The task is to find the share of Ba replaced by Sr at which BaFeO3 (cubic perovskite) has a maximum atomic spin moment of 3.323 μB, within 0.010 μB, using r2SCAN+rVV10 calculations in the unnamed code. These values rest on structures that had already been relaxed with a different method, r2SCAN. Runs are possible at 0, 33.3, 66.7 and 100 %, and at no other settings.

To begin with, a calculation at 100 % yields 3.298 μB. With the first run at a limit of the range and its value too low, the remaining candidates all lie on one side. Trying 33.3 % next gives 3.404 μB. With the target somewhere between the runs at 33.3 % and 100 %, a calculation at 66.7 % follows and yields 3.354 μB. The search ends without a match. The settings 66.7 % and 100 % are neighbours, and the target of 3.323 μB lies between their results, yet neither comes within the tolerance. The closer of the two is 100 %, with 3.298 μB, and a straight line between the two results reaches the target at about 85 %.

The table that follows gathers every run in this search, from first to last.

```json
[
  {"share replaced (%)": 100, "max. spin moment of an atom (μB)": 3.298},
  {"share replaced (%)": 33.3, "max. spin moment of an atom (μB)": 3.404},
  {"share replaced (%)": 66.7, "max. spin moment of an atom (μB)": 3.354}
]
```